Calculations with LDA in VASP are used to identify which of 15 crystals that contain vanadium has a density of states near the Fermi level of 0.84 states/eV per atom, within 0.02 states/eV per atom. The candidates are treated one at a time. Earlier calculations provide the volume per atom for each candidate, as given in the following table.

| candidate | volume per atom (Å³) |
|---|---|
| V2AlC (P6_3/mmc) | 11.489 |
| HfVO4 (I-4m2) | 11.901 |
| VO2 (P4_2/mnm) | 9.329 |
| NbVC (P2/m) | 11.976 |
| TaVGe (P3m1) | 15.698 |
| VSb2 (I4/mcm) | 19.172 |
| TiVGe2 (P-6m2) | 14.469 |
| LiVS2 (P-3m1) | 13.778 |
| NbVC (P3m1) | 12.026 |
| VCoS4 (Cmmm) | 15.342 |
| MgVN2 (P3m1) | 9.995 |
| Ti2VCu3 (P3m1) | 12.741 |
| ZrVSi2 (P4/mmm) | 16.414 |
| TiVO3 (R3c) | 9.572 |
| KSc3VP4 (P-43m) | 25.785 |

In earlier results for crystals that contain vanadium, the volume per atom and the density of states near the Fermi level mostly rise together: a larger volume per atom goes with a higher density of states near the Fermi level. This is used to select candidates.

1. The search begins with NbVC (P2/m), which gives 0.41 states/eV per atom.
2. As the value falls short of the target, the next candidate is chosen with a larger volume per atom. This is VSb2 (19.172 Å³), which yields 0.84 states/eV per atom.

Having reached the target after two runs, the search ends with this crystal.